Out of 10 crystals that contain tin, we wanted the one whose band gap is 1.282 eV, give or take 0.100 eV. Each candidate was calculated in turn with TASK, using VASP 6.6.1. For the crystal structures, a relaxation with another method, r2SCAN+D3(BJ), was done first.

The table below gives the mean atomic mass of each candidate, which was known in advance.

| candidate | mean atomic mass (u) |
|---|---|
| SnS2 (P6_3/mmc) | 60.9 |
| SnO2 (CdI2 type) | 50.2 |
| SnTeSe (P3m1) | 108.4 |
| WSnS4 (Cm) | 71.8 |
| SnSeS (P3m1) | 76.6 |
| SnO (Pmn2_1) | 67.4 |
| SnS2 (P6_3mc) | 60.9 |
| SnSeO (P3m1) | 71.2 |
| HfSnS4 (P-3m1) | 70.9 |
| Nb2Sn3S10 (C2/m) | 57.5 |

A helpful pattern from earlier work on crystals that contain tin is that those with a higher mean atomic mass mostly have a smaller band gap. We can use that to decide which candidate to try.

The search begins with SnS2 (P6_3mc). Its band gap is 2.064 eV. The result is above the target. I therefore moved to a crystal with a higher mean atomic mass, namely HfSnS4 (70.9 u), which gives 1.954 eV. That is too high, so the next candidate should have a higher mean atomic mass: SnSeS, with a mean atomic mass of 76.6 u. It gives 1.279 eV. This crystal is the answer, since its result is within the tolerance of the target.